Reaching a target minimum direct gap in Cd2TeSe (P3m1) by varying the thickness of a film with (11-20) faces

The question: at which thickness of a film with (11-20) faces does the minimum direct gap of Cd2TeSe (P3m1) reach 1.47 eV, within 0.05 eV? Calculations with PBE in GPAW answer it. Runs are available only at 4.5, 6.8, 9.1 and 11.3 Å.

The search starts at 6.8 Å, which gives 1.67 eV.

The value lies above the target. One point does not fix the direction. So we try 4.5 Å next, which gives 2.15 eV.

The last step made things worse. Going to 11.3 Å instead, on the other side, gives 1.24 eV.

One result at 6.8 Å and one at 11.3 Å enclose the target. The next setting, 9.1 Å, lies in between. It yields 1.48 eV.

This meets the target within the tolerance. The search took four runs.